### Picking out one of the crystals that contain arsenic by its density

Which of 14 crystals that contain arsenic has a density of 3.726 g/cm³, within 0.200 g/cm³? To find out, we calculate the density with PET-OMAD-S in UPET 0.3.1, one candidate at a time. For each candidate we already know the mean atomic mass, as the following table shows.

| candidate | structure | mean atomic mass (u) |
|---|---|---|
| AlGaIn2As4 | P3m1 | 78.25 |
| TiAs | rock salt | 61.39 |
| CdSiAsP | I2_12_12_1 | 61.60 |
| ScNi6AsP3 | P-6m2 | 51.36 |
| La2SbAs | P4/mmm | 118.63 |
| Ga2In5SbAs6 | R3m | 91.77 |
| BaCaMg4As4 | P2/m | 57.43 |
| Al2Ga2Sb3As | Pm | 79.20 |
| In3BAs2P2 | Pmm2 | 70.88 |
| Si2As2O | Cmc2_1 | 44.40 |
| Ta2Nb2Bi3As | C2 | 156.20 |
| Sn3As4 | P6_3/m | 93.69 |
| TaNbW2As8 | Cm | 103.41 |
| Al3AsPN | Imm2 | 33.47 |

For crystals that contain arsenic, earlier results show that the mean atomic mass and the density mostly rise together, so that a higher mean atomic mass goes with a higher density. We used this trend to pick the next candidate.

The calculation for Ga2In5SbAs6, the first candidate, gives 5.533 g/cm³. This is too high, so we next take a crystal with a lower mean atomic mass: In3BAs2P2, whose mean atomic mass is 70.88 u. It gives 5.234 g/cm³. That lies above the target, so we move to ScNi6AsP3, which has a lower mean atomic mass of 51.36 u. The calculation gives 7.068 g/cm³. With ScNi6AsP3, the value went the wrong way, contrary to what the rule of thumb suggests. Evidently the mean atomic mass alone does not decide the outcome. We carry on. Since we are above the target, we look for a lower mean atomic mass. For Al3AsPN it is 33.47 u, and the result is 3.254 g/cm³. If the result changes linearly with the mean atomic mass through the last two points, the target lies at about 35.68 u. We therefore take Si2As2O, whose mean atomic mass of 44.40 u is the closest left, and get 3.757 g/cm³. With this result the crystal meets the requirement, and the search stops.